At which pressure does the volume per atom of ScAlO3 (R-3c) come to 8.822 Å³, within 0.040 Å³? This is determined with PBEsol in the unnamed code. No settings other than 0, 5, 10, 15 and 20 GPa were considered in the runs.

The first calculation, at 20 GPa, results in 8.648 Å³.

The result is too low, and pressure lowers the volume per atom. The next setting is therefore 10 GPa, for which 8.986 Å³ is obtained.

Linear estimation from the last two results gives about 14.9 GPa. At 15 GPa, the nearest setting available, 8.809 Å³ is obtained.

This is within the tolerance, and the search is ended.